The density of MnCo2Si (Heusler) depends on the biaxial strain in the (111) plane. We look for the setting that gives 7.65 g/cm³, within 0.02 g/cm³. Each run uses PBEsol in VASP. The runs exist for -2, -1, 0, +1 and +2 %, and for no other settings.

We begin with -1 %. This gives 7.87 g/cm³. Here stretching a crystal usually lowers its density. Our result is too high, so 0 % is the sensible next step. It yields 7.76 g/cm³.

A straight line through the last two runs reaches the target at about +1.0 %. The nearest available setting is +1 %. It gives 7.66 g/cm³. This meets the target of 7.65 g/cm³. The search ends.

For reference, the table collects all runs in order.

```
strain (%)	density (g/cm³)
-1	7.87
0	7.76
1	7.66
```